Which shear strain between [0001] and [11-20] gives CdTe (wurtzite) a minimum direct gap of 1.365 eV, within 0.003 eV? Each run is a GLLB-SC calculation in GPAW. The crystal structures had been relaxed with HSE06 before these calculations. Only the settings 0, +1.5, +3 and +4.5 % are open for runs.

Starting at 0 %, the result is 1.374 eV. With the first run at one end of the range and its value too high, there is only one direction left to search. +3 % comes next and yields 1.329 eV. Runs at 0 % and +3 % enclose the target. The run at +1.5 % in between gives 1.359 eV. No setting meets the tolerance. The target of 1.365 eV lies between the results for 0 % and +1.5 %, two neighbouring settings, but neither is close enough. The closer one is +1.5 %, at 1.359 eV. A straight line between the two results reaches 1.365 eV at about +0.9 %.